This search looks for a band gap of 6.1 eV, within 0.3 eV, among 10 crystals that contain sulfur, calculating one candidate at a time with G0W0@HSE06 in VASP. Before these calculations, all structures had been relaxed with HSE06+D3. For guidance, the mean atomic mass of each candidate is given here.

| candidate | structure | mean atomic mass (u) |
|---|---|---|
| ZrSeS | P2/m | 67 |
| CS2 | Pbcn | 25 |
| GaS | P6_3/mmc | 51 |
| H5C9SClO | P-1 | 12 |
| SF6 | Im-3m | 21 |
| Zr2Se3S | P-3m1 | 75 |
| Zr2SeS3 | P-3m1 | 60 |
| CSO | R3m | 20 |
| H4CSN2 | Pmc2_1 | 10 |
| ZrS2 | CdI2 type | 52 |

In earlier results for crystals that contain sulfur, those with a higher mean atomic mass mostly have a smaller band gap. The choice of candidate follows this trend.

1. Candidate one is ZrS2, at 2.2 eV.
2. Since the result lies below the target, CS2 comes next, with a lower mean atomic mass of 25 u. Its value is 6.3 eV.

The search ends here. This crystal meets the target of 6.1 eV.